## Progress report: searching crystals that contain lead for a given band gap

This search covers 13 crystals that contain lead. The target is a band gap of 0.98 eV, with a tolerance of 0.09 eV, and I calculate the candidates singly with PBEsol in Quantum ESPRESSO. The table below gives the formation energy of each candidate, as known from earlier calculations.

| candidate | structure | formation energy (eV/atom) |
|---|---|---|
| Ge2Pb9C | P3m1 | 0.6162 |
| LaAlPbO4 | I4mm | -2.6561 |
| CsPbBr3 | I4/mcm | -1.4324 |
| TiSiPb2O6 | P4/mmm | -2.1620 |
| CaSn2PbSe6 | P4/mmm | -0.2777 |
| Si3SnPbC3 | Cm | 0.5687 |
| TiMnPb2O6 | Fm-3m | -1.9520 |
| Ba2ZrPbO6 | I4/m | -2.6045 |
| SrTiSnPbO6 | Pmmm | -2.3412 |
| RuPbO3 | cubic perovskite | -0.9925 |
| Ba3Ti2PbO9 | Cmmm | -2.7216 |
| Li2PbBiN | P4mm | -0.0399 |
| TiSiPb2O6 | Fm-3m | -2.2212 |

To choose the next candidate, I relied on earlier results for crystals that contain lead: in these, a higher formation energy mostly comes with a smaller band gap.

First I calculated TiMnPb2O6, and the band gap is 0.65 eV. The value is too low. So the next pick is SrTiSnPbO6, whose formation energy is lower, at -2.3412 eV/atom. It gives 2.71 eV. A straight line through the last two results puts the target at a formation energy of about -2.0143 eV/atom. Of the remaining candidates, TiSiPb2O6 (P4/mmm) comes nearest (-2.1620 eV/atom), and it gives 0.98 eV. This crystal is the one that matches the target of 0.98 eV, so the search is complete.